### Selection among films with (11-20) faces that contain selenium by density of states near the Fermi level

To identify which of 9 films with (11-20) faces that contain selenium has a density of states near the Fermi level of 0.49 states/eV per atom within 0.01 states/eV per atom, we compute the density of states near the Fermi level of individual candidates sequentially with PBEsol in VASP.

The mean nearest-neighbour distance of each candidate, known from earlier calculations, is listed below.

| candidate | crystal structure | film | mean nearest-neighbour distance (Å) |
|---|---|---|---|
| CrAgTeSe(11-20) | R3m | 8.6 Å | 2.465 |
| Ni2SeS(11-20) | P-6m2 | 7.0 Å | 2.225 |
| NiSe(11-20) | – | 10 Å, Se at the surface | 2.318 |
| Cr3Te2Se(11-20) | P-6m2 | 7.6 Å | 2.636 |
| Ti7Se2S5(11-20) | – | 11 Å, Se at the surface | 2.441 |
| CrCuSe2(11-20) | R3m | 3.7 Å | 2.350 |
| Cd3Se2S(11-20) | P-3m1 | 5.9 Å | 2.713 |
| Bi2TeSe(11-20) | R-3m | 9.4 Å | 2.892 |
| InAgSe2(11-20) | R-3m | 9.9 Å | 2.693 |

The choice of the next candidate is informed by earlier results for films with (11-20) faces that contain selenium, in which the density of states near the Fermi level tends to be lower where the mean nearest-neighbour distance is larger. We begin with Ti7Se2S5(11-20), for which the density of states near the Fermi level comes out as 0.58 states/eV per atom. The result being too high, the search proceeds to Cr3Te2Se(11-20), whose mean nearest-neighbour distance of 2.636 Å is larger. It returns 0.49 states/eV per atom. The calculated value for Cr3Te2Se(11-20), 0.49 states/eV per atom, fulfils the target of 0.49 states/eV per atom, ending the search after two runs.